Problem: find a crystal among 13 crystals that contain bismuth with a formation energy of −0.3752 eV/atom, within 0.0700 eV/atom. Method: calculate the formation energy with r2SCAN+D3(BJ) in GPAW, candidate by candidate. The mean nearest-neighbour distance of the candidates, from earlier calculations, is as follows.

```
candidate           mean nearest-neighbour distance (Å)
BiTeCl (P6_3mc)                                   2.985
Bi2TeS2 (R-3m)                                    2.844
Bi5SbTe5Se4 (P3m1)                                2.989
Bi2TeSe2 (R-3m)                                   2.941
BiSbTeSe2 (R3m)                                   2.899
AgBiF4 (R-3m)                                     2.348
Bi5AsTe5Se4 (P3m1)                                2.958
SiGeBi2Te6 (P31m)                                 2.632
In5BiSe9 (Cm)                                     2.686
Bi4SeS (P-3m1)                                    2.964
LiBiSCl2 (Cmcm)                                   2.543
LiBiF4 (R-3m)                                     2.213
AgBiSCl2 (Cmcm)                                   2.644
```

Earlier results for crystals that contain bismuth show that those with a larger mean nearest-neighbour distance mostly have a higher formation energy. This guides the choice. For the first candidate, Bi5AsTe5Se4, the calculation gives −0.2623 eV/atom. The value exceeds the target, which points to a crystal with a smaller mean nearest-neighbour distance. Bi2TeSe2 has 2.941 Å, and its calculation gives −0.3451 eV/atom. This crystal meets the target of −0.3752 eV/atom within the tolerance, so it is the one we wanted.